A crystal with a chosen density among crystals that contain silicon

There are 15 crystals that contain silicon to choose from. We want one with a density of 4.9 g/cm³, give or take 0.2 g/cm³. We calculate one candidate at a time with PET-MAD-S 1.6 in UPET. The following table lists the mean atomic mass of the candidates, which is already known.

| candidate | structure | mean atomic mass (u) |
|---|---|---|
| ZrSiO4 | I4_1/amd | 30.6 |
| TiSiN | I-4m2 | 30.0 |
| Si2Ge3Pb5 | Cm | 131.0 |
| NbSi4C5 | P3m1 | 26.5 |
| ZrTaVSi6 | P2 | 54.6 |
| SiGe2Sn | P6_3mc | 73.0 |
| ZrTiSi2 | Pmn2_1 | 48.8 |
| W2MoSi5Ge | I4mm | 75.2 |
| HfNb3Si4 | Pm | 71.2 |
| Si7C5 | Cm | 21.4 |
| Mg4SiGe | P4/nmm | 33.0 |
| TiSi3O8 | C222 | 21.7 |
| SiC | P-6m2 | 20.0 |
| MgSiAs2O8 | Amm2 | 27.5 |
| ZnSiSbP | R3m | 61.5 |

I used a trend from earlier results for crystals that contain silicon. In these, a higher mean atomic mass mostly comes with a higher density.

First we calculate ZrSiO4. It gives 4.6 g/cm³. The value is too low, so the next crystal needs a higher mean atomic mass. We try Mg4SiGe (33.0 u) and get 2.6 g/cm³. The result for Mg4SiGe moved away from the target. This goes against the rule of thumb. So mean atomic mass is not all that counts. We continue the search. Since the result is too low, we look for a higher mean atomic mass. HfNb3Si4 has 71.2 u. Its result is 7.6 g/cm³. We draw a straight line through the last two results. It meets the target at a mean atomic mass of about 50.6 u. The nearest remaining crystal is ZrTiSi2 (48.8 u). Its result is 5.0 g/cm³. With 5.0 g/cm³, ZrTiSi2 meets the target. The search took four runs in total.